## Finding the share of Cs replaced by Rb that gives CsH (rock salt) a chosen lattice parameter a

At which share of Cs replaced by Rb does CsH (rock salt) reach a lattice parameter a of 6.17 Å, within 0.02 Å? We determine this by PBE+D4 calculations with CP2K. The runs can only be carried out at the following settings: 0, 25, 50, 75 and 100 %.

We begin with 0 %, which yields 6.32 Å. The first run used a setting at one end of the available range, and its result came out too high. Only settings on one side are left to try, so the next run uses 25 %. It gives 6.25 Å.

A straight line through the last two runs reaches the target at about 54 %. The nearest available setting is 50 %, which gives 6.17 Å. With this, the target of 6.17 Å is met within the tolerance, and the search stops.

The table below lists every run described above, in the order in which it was made.

| share replaced (%) | a (Å) |
|---|---|
| 0 | 6.32 |
| 25 | 6.25 |
| 50 | 6.17 |